In this example we ask which of 11 films with (11-20) faces has an ionisation energy of 5.91 eV, within 0.05 eV. The ionisation energy is calculated for one candidate at a time, using PBEsol+D3 in SIESTA. It should be mentioned that the crystal structures were taken from an earlier relaxation with PBE.

Earlier calculations have already given the band gap of every candidate. These values are collected in the following table.

| candidate | crystal structure | film | band gap (eV) |
|---|---|---|---|
| MgCd4Se5(11-20) | R3m | 4.4 Å | 2.29 |
| AlIn2As2P(11-20) | P3m1 | 4.2 Å | 1.85 |
| Cd3Hg2SeS4(11-20) | R3m | 8.5 Å | 1.35 |
| AlGa4Sb5(11-20) | R3m | 4.4 Å | 1.11 |
| InN(11-20) | wurtzite | 7.2 Å | 0.60 |
| AlIn2P3(11-20) | P3m1 | 4.1 Å | 2.01 |
| GaAlSb2(11-20) | R3m | 11.0 Å | 0.59 |
| AlGa2AsP2(11-20) | P3m1 | 5.9 Å | 0.44 |
| AlGaO3(11-20) | R3c | 7.4 Å | 2.09 |
| MgCd2SeS2(11-20) | P3m1 | 6.3 Å | 2.17 |
| MgZn4SeS4(11-20) | R3m | 5.9 Å | 2.91 |

Within films with (11-20) faces, earlier results show that the ionisation energy is mostly higher when the band gap is larger. This observation guides the choice that follows.

Our starting candidate is AlIn2P3(11-20), whose ionisation energy is found to be 5.60 eV.

The result falls short of the target. Following the rule of thumb, we move to a larger band gap and calculate MgCd2SeS2(11-20), whose band gap is 2.17 eV. The result is 5.89 eV.

Its value matches the target of 5.91 eV within the tolerance, so this crystal is the one we sought.